Question: at which biaxial strain in the (11-20) plane does the volume per atom of MoS2 (P6_3/mmc) reach 17.5 Å³, within 0.1 Å³? Answered with PBE+D3(BJ) calculations in GPAW. Only the settings -1, 0, +1 and +2 % are open for runs.

At -1 % the calculation gives 17.0 Å³.

The last result is too low, and stretching a crystal usually gives it more volume. The next run therefore uses +1 % and gives 17.6 Å³.

This is within the tolerance, so the search ends.